The aim was to find the pressure at which the lattice parameter c of Zn2Cd3HgTe6 (P3m1) reached 21.3453 Å, within 0.0300 Å. This was determined by calculations with Stillinger-Weber in LAMMPS. At no setting other than 0, 1.5, 3, 4.5 and 6 GPa was a run possible.

The first run, at 0 GPa, gave 21.9530 Å. 3 GPa was tried next and gave 21.5124 Å. It had been chosen because the value was too high and because pressure usually shortens the lattice parameters. The straight line through the two most recent results crossed the target near 4.1 GPa. At 4.5 GPa, the nearest available setting, the result was 21.3659 Å. This lay within the tolerance, and no further settings were tried.